# A screen of crystals that contain tellurium by band gap

The question here is which of 9 crystals that contain tellurium reaches a band gap of 0.90 eV, within 0.07 eV. Candidates are calculated one after the other with GLLB-SC, using GPAW. All crystal structures in this set come from an earlier relaxation with r2SCAN. The search uses the mean atomic mass of each candidate, already known and given in this table.

```
candidate	structure	mean atomic mass (u)
ZnCdHgTe3	Cm	127
ZnCdTe2	R3m	108
ZrSnTeS3	P2	72
MgCdHgTe3	P3m1	120
Cd6TeSe3S2	Pm	92
CdTe	wurtzite	120
Mg5PbTe2Se4	Cm	75
Hg2PbTe2Se	Imm2	157
Zn3HgTe2Se2	Pmm2	101
```

Within crystals that contain tellurium, previous results show an opposite trend between the two properties: as the mean atomic mass increases, the band gap mostly decreases. The next candidate is chosen with this in mind.

1. The search begins with ZnCdTe2, which gives 1.31 eV.
2. The last result is too high, so a crystal with a higher mean atomic mass is next: MgCdHgTe3, whose mean atomic mass is 120 u. It gives 0.84 eV.

This is the crystal that was looked for, found after two runs.